# Which of the crystals of space group I-4 has the wanted band gap

Among 15 crystals of space group I-4, we looked for one with a band gap of 1.37 eV, allowing 0.10 eV, and evaluated the candidates one by one with SCAN in VASP 6.6.1. The geometries used here come from earlier relaxations with PBEsol.

We already had the mean atomic mass of each candidate, listed here.

```
candidate   mean atomic mass (u)
La8SnPb5                     162
CaCu2PbSe4                    86
In2CuTe4                     115
ScZnCdCuS4                    52
SrCaTiPbO6                    48
CaCu2SnSe4                    75
RbLaAu4O8                     81
TlGe2AsN4                     60
Cu2ZnSnS4                     55
Y2WSiO8                       43
TlGe2BiN4                     77
Al5AsP4                       33
Cr2AgBiO8                     46
Al2HgTe4                     109
ZrHf2SiO8                     50
```

For crystals of space group I-4, earlier results show a smaller band gap mostly where the mean atomic mass is higher, so this trend guides the search.

For Al5AsP4, the first candidate, the band gap is 1.87 eV. This is too high, so we turned to a crystal with a higher mean atomic mass: Cr2AgBiO8, whose mean atomic mass is 46 u, gives 1.43 eV. That is close enough to the target, 1.37 eV, and the search ends with this crystal after two runs.